Among 10 crystals of space group R-3m, which one has a bulk modulus close to 156 GPa? We accept anything within 6 GPa. Each run is a PBE calculation in the unnamed plane-wave code.

Here is the volume per atom of each candidate. We know these from earlier calculations.

```
candidate   volume per atom (Å³)
HfGeN2                      13.0
MgZnO2                       9.9
NaBiTe2                     33.7
Zn2Cr3AlS8                  18.1
Sc4AlN5                     10.9
Ge3Sn3P8                    22.2
KBiTe2                      38.0
Ge3Sn3N8                    12.0
InPb                        30.0
Ge3Sn3As8                   25.5
```

Earlier results give us a hint for crystals of space group R-3m. Those with a larger volume per atom mostly have a lower bulk modulus. We let this guide the choice.

First up is Ge3Sn3N8, which gives 180 GPa.

Above target. We go to HfGeN2, with its larger volume per atom of 13.0 Å³, and get 159 GPa.

The target of 156 GPa is met by HfGeN2, with 159 GPa.